Among 15 crystals that contain molybdenum, one with a shear modulus of 71.14 GPa, within 4.00 GPa, is sought. Calculations with PET-OMAD-S in UPET are run one candidate at a time.

The formation energy of every candidate is known from earlier calculations. We list them below.

```
candidate           formation energy (eV/atom)
TaWMoAs3 (P3m1)                          −0.26
Zr5MoN6 (P-6m2)                          −1.65
Mo3Si5Ge (Cm)                            −0.53
ZrMoN2 (P3m1)                            −1.02
NbWMoSi6 (Fmm2)                          −0.53
Ti2Ru3MoSi3 (Amm2)                       −0.72
TiMo3 (R-3m)                             −0.12
MoP2 (C2/m)                              −0.64
NbMo (P2_1/m)                            −0.07
ZrTaMoSi6 (P2)                           −0.58
AgMo (P4/nmm)                             0.39
InMo3Te3 (P6_3/m)                        −0.21
WMoSiC (Pmm2)                            −0.07
ZrMo5N6 (C2/m)                           −0.76
MoP (WC type)                            −0.76
```

Earlier results for crystals that contain molybdenum show a trend. Those with a higher formation energy mostly have a lower shear modulus. We use this to guide the choice. The search begins with MoP2. Its shear modulus is 105.46 GPa. This is too high, so the next candidate has a higher formation energy: TaWMoAs3, with −0.26 eV/atom. It gives 98.56 GPa. Since the value is too high, we move to a higher formation energy. The candidate is NbMo (−0.07 eV/atom), which gives 59.66 GPa. Joining the last two results by a straight line points to a formation energy near −0.13 eV/atom. TiMo3 is nearest among those left, with −0.12 eV/atom, and gives 69.86 GPa. This crystal is the one we looked for. The search ends here.